Search over biaxial strain in the plane normal to [001] for ZrSe2 (CdI2 type). Target shortest interatomic distance: 2.696 Å within 0.001 Å. Each run is a PBE+D3(BJ) calculation in the unnamed plane-wave code. Calculations can be done for -2.5, -2, -1, -0.5, 0, +1, +1.5, +2, +2.5 and +3 % and for no other settings.

First setting 0 %. The value comes out as 2.684 Å.

The value so far is too low. It is known that stretching a crystal usually moves its atoms apart. So the next setting is +2 %. It gives 2.699 Å.

Drawing a straight line through the two latest runs points to about +1.60 %. So the next run is at +1.5 %, which gives 2.696 Å.

The value is within the tolerance. The target was 2.696 Å. Runs made: three runs.